Which of 15 crystals that contain magnesium has a transverse speed of sound within 0.1 km/s of 1.2 km/s? Candidates are calculated one by one with PET-OMat-S in UPET 0.3.1.

The candidates and their known mean atomic mass are as follows.

| candidate | mean atomic mass (u) |
|---|---|
| MgMnTe2 (P-3m1) | 83.6 |
| Y4MgScIr2 (R-3m) | 101.2 |
| MgSiAs2 (P3m1) | 50.6 |
| Ba2Mg4Pb3Sb (P-4m2) | 111.5 |
| MgZn3Cd3Se7 (R3m) | 79.3 |
| MgAg3 (Cu3Au type) | 87.0 |
| MgZnC2N4 (I2_12_12_1) | 21.2 |
| Mg2Ge (antifluorite) | 40.4 |
| MgZn2HgTe4 (Cm) | 108.3 |
| Mg3Cu3SeS5 (P3m1) | 41.9 |
| Mg2Zn5CdSe8 (R3m) | 70.0 |
| MgAs4 (P2_1/c) | 64.8 |
| RbNdMgHg (F-43m) | 113.7 |
| MgCdPCl (Pmm2) | 50.8 |
| MgCdGePbO6 (R3) | 51.3 |

The candidates are crystals that contain magnesium. For such crystals that contain magnesium, earlier results link a higher mean atomic mass with a lower transverse speed of sound in most cases. The choice relies on this link.

For the first candidate, Mg2Ge, the transverse speed of sound comes out as 3.5 km/s. To bring the value down, RbNdMgHg is calculated next, with a higher mean atomic mass of 113.7 u. It yields 1.3 km/s. This crystal meets the target, which ends the search.